This entry seeks the pressure at which Al3InAs4 (P-43m) has a volume per atom of 23.09 Å³. A deviation of 0.09 Å³ is accepted. The runs use PBEsol in the unnamed plane-wave code. Runs are available only at the following settings: 0, 1.5, 3 and 6 GPa.

At 6 GPa the result is 22.29 Å³.
The value so far is too low. It is known that pressure lowers the volume per atom. The next setting is chosen on the side this points to. That setting is 1.5 GPa. It gives 23.53 Å³.
A straight line through the last two runs reaches the target at about 3.1 GPa. The nearest available setting is 3 GPa. It gives 23.08 Å³.
This value counts as a match for the target of 23.09 Å³. The search ends here.